To find the biaxial strain in the (010) plane that brings the volume per atom of RuWO4 (Cmmm) to 10.687 Å³, within a tolerance of 0.030 Å³, a sequence of PBE calculations was run with CP2K 2026.2. Only the settings -3, -2, -1 and 0 % are accessible to the calculations, which restricts the comparison to these points.

At 0 %, the initial calculation yields 11.056 Å³. The result so far was too high, and since stretching a crystal usually gives it more volume, the next run used -2 %, which gave 10.704 Å³. This value is within the tolerance of the target, so no further runs were needed, and the search was complete after two runs.